## Films with (110) faces that contain oxygen screened for a prescribed ionisation energy

The aim is to identify which of 9 films with (110) faces that contain oxygen has an ionisation energy of 7.92 eV within 0.20 eV. Candidates are calculated one after another with PBE in the unnamed plane-wave code. Earlier calculations provide the mean nearest-neighbour distance for each candidate. These values are collected below.

| candidate | crystal structure | film | mean nearest-neighbour distance (Å) |
|---|---|---|---|
| CaO(110) | rock salt | 6.8 Å | 2.2421 |
| Na5La3Sm2O10(110) | – | 8 Å, Sm at the surface | 2.2760 |
| TiTaO4(110) | I4_1md | 9.5 Å | 1.9359 |
| MgO(110) | rock salt | 7.5 Å | 2.0533 |
| HfSiO4(110) | I4_1/amd | 4.7 Å | 1.7363 |
| GeO2(110) | rutile | 15.9 Å | 1.8760 |
| LuVO4(110) | I4_1/amd | 7.5 Å | 1.8071 |
| SnO2(110) | rutile | 10.2 Å | 2.0465 |
| SiGeO4(110) | C222_1 | 10.2 Å | 1.6669 |

For films with (110) faces that contain oxygen, it is known from earlier results that a larger mean nearest-neighbour distance is mostly accompanied by a lower ionisation energy. This trend is used to select the next candidate. The first candidate is Na5La3Sm2O10(110), for which an ionisation energy of 2.94 eV is obtained. A smaller mean nearest-neighbour distance is sought in the next candidate because the last result lies below the target. This leads to HfSiO4(110), with 1.7363 Å, which gives 7.82 eV. With this result inside the tolerance, the crystal is identified as the one sought, after two runs.